# Screening crystals that contain silver for a specified mean nearest-neighbour distance

The aim is to identify, among 12 crystals that contain silver, a crystal whose mean nearest-neighbour distance is 2.84 Å to within 0.02 Å. Candidates are calculated one after another with WC using GPAW.

The candidates and their known mean atomic mass are as follows.

| candidate | structure | mean atomic mass (u) |
|---|---|---|
| InAgS2 | P3m1 | 71.70 |
| NbAg3 | Fm-3m | 104.13 |
| Ag3P | ReO3 type | 88.65 |
| TiAlCoAg | P4mm | 60.41 |
| NiAg | P4/mmm | 83.28 |
| SrAg2Te2 | P-3m1 | 111.71 |
| GaAgO2 | R-3m | 52.40 |
| CsAgF3 | I4/mcm | 59.55 |
| MgAg | CsCl type | 66.09 |
| TiCu4Ag | F-43m | 68.32 |
| Nb3Ag | Fm-3m | 96.65 |
| FeAg | P4/mmm | 81.86 |

Earlier results for crystals that contain silver show that those with a higher mean atomic mass mostly have a larger mean nearest-neighbour distance. This guides the choice of the next candidate.

1. For FeAg, the first crystal calculated, the mean nearest-neighbour distance is 2.68 Å.
2. This result is too low. A crystal with a higher mean atomic mass is therefore next. This is Nb3Ag, with a mean atomic mass of 96.65 u. It gives 2.83 Å.

The result is close enough to 2.84 Å, so this is the crystal that was looked for. The search took two runs.